The aim is to find the pressure at which GaInCu2O4 (C2/m) has a lattice parameter c of 5.4677 Å, within 0.0050 Å. The lattice parameter c is calculated with r2SCAN in the unnamed plane-wave code. The available settings are limited to 0, 2.5, 5 and 7.5 GPa.

The search begins at 5 GPa, with a result of 5.3955 Å.

The value so far is too low. Since pressure usually shortens the lattice parameters, the next setting is 2.5 GPa, which gives 5.4291 Å.

A straight line through the two latest runs meets the target at roughly -0.4 GPa. The next run is therefore at 0 GPa, the nearest available setting, giving 5.4650 Å.

This meets the target of 5.4677 Å within the tolerance, and no further runs are needed.